The task is to find out at which biaxial strain in the (010) plane the mean nearest-neighbour distance of Si3Ge5 (Pm) equals 2.3867 Å, within 0.0020 Å, using calculations with PBEsol in GPAW 26.7.0. The available settings are -1, 0, +1 and +2 %, and runs can only be done at these values.

The first run, at 0 %, gives 2.4012 Å. The current result is too high. We can use what we know, namely that stretching a crystal usually moves its atoms apart, to pick -1 % as the next setting. It gives 2.3864 Å.

This result is within the tolerance, and we are done after two runs. Interpolating between the runs, the value would be exactly 2.3867 Å at about -0.98 %.